Aim of this experiment: find, among 13 point defects in crystals that contain indium, one with a change in volume per atom of 3.43 % (tolerance 0.20 %). Method: rev-vdW-DF2 in CP2K, one candidate after the other. The table below lists the distance to the site's neighbours of each candidate, known from earlier calculations.

```
candidate,crystal structure,defect,mean distance to neighbours (Å)
InSe,R3m,"Lu-doped, cell of 28 atoms",2.76
In4Sb3As,P-43m,25% Sn,2.89
In2CdS4,Ama2,"Ge-doped, cell of 28 atoms",2.44
Ga2In3Sb5,Cm,"Zn-doped, cell of 30 atoms",2.68
Al3In2As5,Imm2,"Se-doped, cell of 30 atoms",2.68
In3P2N,P3m1,"S-doped, cell of 24 atoms",2.70
InAs,zinc blende,6.25% Pb,2.82
Al2In4Sb3P3,Cm,16.7% Ge,2.76
LaInPtSi2,Pmm2,12.5% Ge,2.69
AlGaInAs3,Imm2,16.7% Se,2.68
RbIn6Ag4,P-6m2,25% Hg,3.05
In2TeSe,R3m,"Bi-doped, cell of 28 atoms",2.93
In4SbP3,P-43m,"Ge-doped, cell of 32 atoms",2.61
```

The choice is guided by earlier results for point defects in crystals that contain indium. In those, crystals with a larger distance to the site's neighbours mostly show a larger change in volume per atom.

1. We begin with RbIn6Ag4 with 25% Hg. Result: 3.76 %.
2. The value exceeds the target. A candidate with a smaller distance to the site's neighbours is In4Sb3As with 25% Sn (2.89 Å), and its result is 3.30 %.

This crystal is therefore the one we were looking for, and the search ends after two runs.